For AlN (rock salt), find the thickness of a film with (001) faces that gives a band gap of 3.05 eV, within 0.02 eV. Method rVV10, program Quantum ESPRESSO. Choice of setting is restricted to 4, 6.1, 8.1 and 10.1 Å.

Beginning at 4 Å: 2.65 eV. Value too low at the extreme setting of the first run. That leaves settings on one side only. Next: 6.1 Å, giving 2.82 eV.

The step went the right way but not far enough. 10.1 Å gives 3.05 eV. That meets the target of 3.05 eV within tolerance after three runs. Search complete.